Locating the biaxial strain in the (001) plane at which Sc2Al3Ga2N7 (Cm) attains a given band gap

We seek the biaxial strain in the (001) plane at which the band gap of Sc2Al3Ga2N7 (Cm) equals 1.92 eV to within 0.01 eV. The calculations use PBEsol as implemented in Quantum ESPRESSO. Runs are limited to -3.6, -2.4, -1.2 and 0 %, and no intermediate settings are available.

Starting at 0 %, we obtain 2.03 eV. A value that is too high at the outermost setting leaves only one direction for the search. The next run therefore used -2.4 %, and the value obtained was 2.00 eV. The direction was correct, but the step was not large enough, so a run at -3.6 % follows. It yields 1.92 eV. The result is within the tolerance of the target value, so no further runs are needed.